The question addressed was at which share of Ge replaced by C the volume per atom of Ge (diamond) attains 6.170 Å³, within 0.200 Å³. It was answered by SevenNet-0 calculations performed with SevenNet. The accessible settings are restricted to 0, 50, 87.5 and 100 %, and no runs are possible at any other value.

The first run, at 0 %, gave 23.769 Å³.

A value above the target was obtained in the first run, which used a setting at one end of the range. The search is therefore continued on the one remaining side, with 50 %. The result is 12.175 Å³.

The last two results, joined by a straight line, place the target at about 76 %. At 87.5 %, the nearest setting available, 6.755 Å³ was obtained.

The last step went in the right direction but not far enough. The next run was therefore made further on, at 100 %, and gave 5.693 Å³.

The search is ended without a suitable setting. For the neighbouring settings 87.5 % and 100 %, results on either side of 6.170 Å³ were obtained, and neither lies within the tolerance. The nearest result, 5.693 Å³, was given by 100 %. Linear interpolation between the two places the target at about 94 %.

The following table lists every run in the sequence in which it was carried out.

| share replaced (%) | volume per atom (Å³) |
|---|---|
| 0 | 23.769 |
| 50 | 12.175 |
| 87.5 | 6.755 |
| 100 | 5.693 |